We look for the thickness of a hydrogen-capped film with (001) faces that gives Si (diamond) a minimum direct gap of 1.087 eV, within 0.050 eV. Each run is a WC calculation in GPAW. The crystal structures were relaxed beforehand with another method, PBE. The available settings are 5.5, 8.2, 10.9 and 13.7 Å. No other values can be used.

First we calculate at 5.5 Å. This gives 1.959 eV. Our first run took an end setting. The value came out too high. So we can only move in one direction. We try 10.9 Å and get 1.115 eV. This lies within the tolerance. The search took two runs.